Which of 15 crystals that contain tellurium comes to a mean nearest-neighbour distance of 2.616 Å, within 0.030 Å? Calculations with PBEsol in the unnamed code, made one candidate at a time, answer this.

The following table gives the known mean atomic mass for every candidate.

| candidate | structure | mean atomic mass (u) |
|---|---|---|
| HgTe | rock salt | 164.1 |
| SnPb3Te4 | C2/m | 156.3 |
| Ag2SiTe3 | Cmc2_1 | 104.4 |
| Mg4CdHg5Te10 | C2 | 124.4 |
| Sr3TeO6 | R-3 | 48.6 |
| Ge2TeS | Pmmn | 76.2 |
| Ca2TeSe | P-6m2 | 71.7 |
| Cd8Te6SeS | Cm | 111.0 |
| In4TeSeC2 | R3m | 86.2 |
| TlAgTe | Pnma | 146.6 |
| MgCdTe2 | I-42d | 98.0 |
| ZnCd5Te6 | P31m | 116.1 |
| TiFeTe4 | P2/m | 102.4 |
| OsTeSe | Pmn2_1 | 132.3 |
| Mg2Cd2TeSeS2 | Cmm2 | 68.0 |

The choice was guided by earlier results for crystals that contain tellurium, in which a higher mean atomic mass mostly came with a larger mean nearest-neighbour distance.

A first calculation for TlAgTe gave 2.936 Å. To bring the value down, I chose Cd8Te6SeS, whose mean atomic mass is lower at 111.0 u. Its result was 2.688 Å. I estimated the required mean atomic mass at about 100.7 u with a straight line through the last two points. TiFeTe4, at 102.4 u, was the closest match left and gave 2.610 Å. That places the crystal within the tolerance, and the search among the candidates ended there.